### Finding the biaxial strain in the (001) plane that gives Si2GeN4 (P2_1/m) a chosen band gap

The task: find the biaxial strain in the (001) plane at which Si2GeN4 (P2_1/m) has a band gap of 3.888 eV, to within 0.020 eV. We compute with LDA in Quantum ESPRESSO 7.5. Runs are possible at -1, 0, +1 and +2 %, and at no other setting.

We start at 0 % and obtain 3.799 eV. The result lies below the target. To find the direction, we run at +2 %, which yields 3.532 eV. Through the last two results, a straight line hits the target near -0.7 %. At -1 %, the nearest setting we can use, we get 3.895 eV. We accept this result, since it falls within the tolerance around the target 3.888 eV. The search ends after three runs.